# Adjusting the share of Si replaced by Ge to set the maximum atomic spin moment of MnFe2Si (Heusler)

The question was at which share of Si replaced by Ge the maximum atomic spin moment of MnFe2Si (Heusler) would reach 2.513 μB, within 0.003 μB. Calculations with PBEsol in the unnamed code were used to answer it. No settings other than 0, 33.3, 66.7 and 100 % could be used for the runs.

Starting at 33.3 %, the calculation gave 2.458 μB.

As the result lay below the target and the direction was not yet known, a second run was made at 0 %. This gave 2.414 μB.

The last two runs, joined by a straight line, pointed to about 75 %. The next run was therefore made at 66.7 %, the nearest setting available, and gave 2.513 μB.

This lay within the tolerance of the target, and the search ended there after three runs.